This page tracks a search among 8 films that contain cadmium. The goal is a surface energy of 0.461 J/m², give or take 0.008 J/m². Candidates are calculated one by one with PBE+D3(BJ) in SIESTA.

The table below shows the mean nearest-neighbour distance for each candidate. These values come from earlier calculations.

| candidate | crystal structure | film | mean nearest-neighbour distance (Å) |
|---|---|---|---|
| CdHgS2(11-20) | P3m1 | 4.2 Å | 2.496 |
| HgCdTe2(11-20) | R3m | 4.6 Å | 2.789 |
| ZnCdO2(11-20) | R3m | 5.0 Å | 1.978 |
| CdS(10-10) | wurtzite | 7.2 Å | 2.490 |
| Cd2SeS(11-20) | P3m1 | 6.4 Å | 2.551 |
| CdZnS2(11-20) | R3m | 8.0 Å | 2.373 |
| MgCdSeS(11-20) | P3m1 | 12.5 Å | 2.489 |
| CdSe(11-20) | wurtzite | 4.3 Å | 2.621 |

We pick candidates using earlier results for films that contain cadmium. In that group, a larger mean nearest-neighbour distance mostly means a lower surface energy.

Candidate 1 is ZnCdO2(11-20). It gives 1.142 J/m². Since the value is too high, we look for a larger mean nearest-neighbour distance. CdSe(11-20) has 2.621 Å. It gives 0.409 J/m². A straight line through the last two results puts the target at a mean nearest-neighbour distance of about 2.575 Å. Of the remaining candidates, Cd2SeS(11-20) comes nearest (2.551 Å). It gives 0.500 J/m². The mean nearest-neighbour distance range left open by the search is 2.551 Å to 2.621 Å. This range follows from the results so far and the rule used to pick candidates. There are no untried candidates inside it. The search therefore ends here, after three runs. Of the crystals tried, Cd2SeS(11-20) came closest with 0.500 J/m².